For Ti2AlGa (Cmmm), the biaxial strain in the (100) plane is sought at which the in-plane stress equals 3.65 GPa to within 0.40 GPa. The calculations use PBEsol in VASP 6.6.1. Runs may be made at -1.5, -0.75, +0.75 and +1.5 %. No other settings are possible.

Starting at -0.75 %, the result is -1.83 GPa.

The value obtained is too low. Physically, more stretching needs more tensile stress. The search accordingly proceeds to +0.75 %, with a result of 1.76 GPa.

Drawing a straight line through the last two results places the target at about +1.54 %. The run is made at +1.5 %, the nearest setting, and gives 3.40 GPa.

The target is 3.65 GPa, and this result falls within the tolerance. The search ends after three runs.